Finding the thickness of a film with (001) faces that gives Au (fcc) the wanted mean nearest-neighbour distance

I am looking for the thickness of a film with (001) faces at which the mean nearest-neighbour distance of Au (fcc) comes to 2.9213 Å (within 0.0008 Å), using PBE in VASP 6.6.1. Runs are possible only at 4.2, 6.2, 8.3 and 10.4 Å, so the answer has to come from these settings.

My first calculation was at 8.3 Å. The result is 2.9178 Å. The value is below the target, and with a single point I cannot tell which way to move. I tried 4.2 Å next and got 2.9046 Å.

The last step went the wrong way, so I went to 10.4 Å on the other side. It gives 2.9213 Å. That is close enough to the target of 2.9213 Å, and the search ends here.